Search over biaxial strain in the (110) plane for the target density of ZrHfAs3Se (P4mm)

At which biaxial strain in the (110) plane does the density of ZrHfAs3Se (P4mm) come to 8.392 g/cm³, within 0.020 g/cm³? Calculations with LDA in the unnamed code answer this. Only the settings 0, +1, +2 and +3 % can be run.

The first run, at +3 %, gives 8.271 g/cm³. Status: too low. Because stretching a crystal usually lowers its density, the search moves to +1 %, which yields 8.519 g/cm³. From a straight line through the two latest results, the target falls at roughly +2.0 %. The closest available setting is +2 %. It yields 8.395 g/cm³. This satisfies the tolerance, so no further runs are needed. Total: three runs.